This section looks for the strain along [001] under uniaxial stress that gives LuYSi2O7 (C2) a transverse strain of −0.268 %, within 0.050 %. All runs use r2SCAN in VASP. Calculations are available only at -1.6, -0.8, +0.8 and +1.6 %.

The first run is at −1.6 %. It gives 0.555 %. A result that is too high calls for a change of setting. The change is chosen because a crystal that is stretched in one direction usually shrinks across it. +0.8 % is taken next. It yields −0.271 %. This is within the tolerance. The search ends here.